**Searching among crystals that contain lithium for a given band gap**

To find a band gap of 1.12 eV, within 0.10 eV, among 10 crystals that contain lithium, we calculate the band gap of single candidates in turn, with MS2 in GPAW. The crystal structures used here had been relaxed beforehand with PBE.

Each candidate's mean atomic mass is already available. The table below collects these values.

```
candidate          mean atomic mass (u)
KLi4Ag3S4 (P-43m)                 43.23
LiSc2Ga2 (P4/mbm)                 47.26
NaLiBrCl (R3m)                    36.32
LiInO (P4/mmm)                    45.92
NaLiTaNbO6 (R3)                   39.98
LiGaS2 (I-42d)                    35.20
LiAlTe2 (I-42d)                   72.28
NaLiS2 (P-6m2)                    23.51
Li2InTl (F-43m)                   83.27
LiGaO2 (Pna2_1)                   27.17
```

Earlier results for crystals that contain lithium show that those with a higher mean atomic mass mostly have a smaller band gap. We use this to guide the choice.

Our first candidate, LiInO, has a band gap of 0.00 eV. The value lies below the target. Moving to a lower mean atomic mass, we calculate LiGaS2, whose mean atomic mass is 35.20 u, and get 3.34 eV. A linear estimate from the last two results points to a mean atomic mass of about 42.33 u. Of those left, KLi4Ag3S4 is nearest at 43.23 u. It gives 1.19 eV. This is the crystal we were looking for, and the search ends here after three runs.